The minimum direct gap of YSc3O6 (R3) should come to 4.19 eV, within 0.01 eV. I searched for the biaxial strain in the (11-20) plane that does this, using PBE in VASP 6.6.1. Keep in mind that the settings are limited to 0, +1.5, +3 and +4.5 %.

I began with a run at +4.5 %. It came out at 4.09 eV.

The first run used a setting at one end of the range, and its value was too low. So only settings on one side are left. Next I tried +3 %. It gives 4.19 eV. This lies within the tolerance of the target. The search took two runs.